# Target maximum zone-centre phonon frequency without LO shift search across crystals of space group R-3m

We search 14 crystals of space group R-3m for one with a maximum zone-centre phonon frequency without LO shift of 273 cm⁻¹, give or take 20 cm⁻¹, running PET-OMAD-S in UPET for one candidate at a time.

Earlier calculations supply the mean nearest-neighbour distance of the candidates. They appear in the following table.

```
candidate  mean nearest-neighbour distance (Å)
RbLuS2                                   2.841
Mg4TlSb                                  2.847
GaInN2                                   2.189
CuInS2                                   2.230
AgBiTe2                                  3.000
TiCu                                     2.656
K4ZnP2                                   2.807
YSc4N5                                   2.264
Ta2Nb3As5                                2.575
YTaS2                                    2.563
SrP2C                                    2.006
ZrVC2                                    2.159
IrPb                                     2.812
InHg                                     3.007
```

For crystals of space group R-3m, earlier results link a larger mean nearest-neighbour distance to a lower maximum zone-centre phonon frequency without LO shift in most cases. That guides which candidate comes next.

We begin the search at Mg4TlSb, which yields 240 cm⁻¹. We need a higher value and turn to IrPb, with a smaller mean nearest-neighbour distance of 2.812 Å. It returns 155 cm⁻¹. IrPb breaks the expected trend and moves the value away from the target. We note that the mean nearest-neighbour distance is not everything and continue. Since the value is too low, we try TiCu, which has a smaller mean nearest-neighbour distance (2.656 Å). Result: 234 cm⁻¹. The linear estimate from the last two results points to a mean nearest-neighbour distance near 2.579 Å. The closest remaining candidate is Ta2Nb3As5, at 2.575 Å. Result: 285 cm⁻¹. This crystal fits 273 cm⁻¹, so the search closes after four runs.